**Finding the uniaxial strain along x at which MoTe2 (P6_3/mmc) reaches the wanted minimum direct gap**

At what uniaxial strain along x does the minimum direct gap of MoTe2 (P6_3/mmc) come to 0.64 eV, within 0.01 eV? The runs below, done with PBEsol in the unnamed code, answer this. I should say that runs are possible at -3, -2.4, -1.8 and 0 % and at nothing in between.

The first run was at 0 %, with a result of 0.79 eV.

Next comes −1.8 %, with a result of 0.70 eV. The reason for this choice is that the first run, at an end of the available settings, gave a value that was too high, which leaves only one side open.

Drawing a straight line through the last two results puts the target at roughly −3.00 %. The closest setting I could use was −3 %, and it gave 0.64 eV.

This result is close enough to 0.64 eV, so no further runs are needed. The search took three runs in total.